## A worked search: formation energy across crystals that contain gallium

Here we search among crystals. There are 12 crystals that contain gallium to choose from. We want a formation energy of −2.90 eV/atom (within 0.06 eV/atom). Each calculation uses VASP with PBE and covers one candidate. From earlier calculations, we have the following values of mean nearest-neighbour distance.

\begin{tabular}{lr}
\hline
candidate & mean nearest-neighbour distance (Å) \\
\hline
Sc4AlGaN6 (Pmmm) & 2.1670 \\
AlGaIn2N4 (I-42m) & 1.9959 \\
Zn4GaNi5 (P4/m) & 2.4939 \\
Ga4In2As3N3 (P3m1) & 2.2999 \\
AlGa3Sb2As2 (P1) & 2.5416 \\
Al2Ga2In4Sb3As5 (Cm) & 2.5828 \\
Li2GaPb (P4/mmm) & 2.9349 \\
AlGa5Sb6 (Cm) & 2.6911 \\
Y2VGaO7 (Cm) & 1.8632 \\
Cs2GaAuI6 (P4/mmm) & 3.1321 \\
Zn2Ga3InO8 (Cm) & 1.9851 \\
Ga5Sb2As2P (Imm2) & 2.4874 \\
\hline
\end{tabular}

We can use a trend seen in crystals that contain gallium. Those with a larger mean nearest-neighbour distance mostly have a higher formation energy.

Our first calculation is for Cs2GaAuI6. It gives −0.89 eV/atom.

Above the target, so the next candidate should have a smaller mean nearest-neighbour distance. Sc4AlGaN6, at 2.1670 Å, gives −1.40 eV/atom.

Too high, so the next pick has a smaller mean nearest-neighbour distance. That is Y2VGaO7, at 1.8632 Å, and it comes out at −2.87 eV/atom.

We have found the crystal we were looking for. The search is over.